Using PBE in GPAW, we calculate the band gap of 14 films that contain magnesium one after another until one reaches 0.925 eV within 0.100 eV.

The table below lists the mean nearest-neighbour distance of each candidate from earlier calculations.

```
candidate         crystal structure                    film  mean nearest-neighbour distance (Å)
NaMgAs(001)                  P4/nmm                  21.6 Å                               2.8330
MgS(001)                  rock salt                  15.7 Å                               2.5781
MgHg2Te2Se(100)               I-4m2                   6.9 Å                               2.7375
MgAl2(010)                     Cmmm                   6.3 Å                               2.8774
MgCdTe2(11-20)                  R3m                   4.6 Å                               2.7546
MgSnPb4S6(110)                 P2/m                   7.2 Å                               2.6024
MgZn3Cd2(11-20)                   –  9 Å, Mg at the surface                               2.7184
MgCdSe2(11-20)                 P3m1                   6.5 Å                               2.5680
Mg2ZnO3(001)                   Immm                   9.1 Å                               2.0491
Mg2GeSe3(11-20)               P-3m1                   7.9 Å                               2.5801
SrMgF4(010)                  Cmc2_1                   7.4 Å                               2.0628
MgZnSeS(11-20)                 P3m1                   8.1 Å                               2.3706
MgZn2CdS4(11-20)               P3m1                   4.0 Å                               2.3098
YMg(110)                  CsCl type                   8.1 Å                               3.2408
```

For films that contain magnesium, earlier results link a larger mean nearest-neighbour distance to a smaller band gap in most cases, which directs the search.

1. Starting with MgZn2CdS4(11-20), we find a band gap of 2.864 eV.
2. Being above the target, this points to a crystal with a larger mean nearest-neighbour distance, and MgHg2Te2Se(100), at 2.7375 Å, yields 0.877 eV.

This crystal therefore matches the target of 0.925 eV, and the search stops after two runs.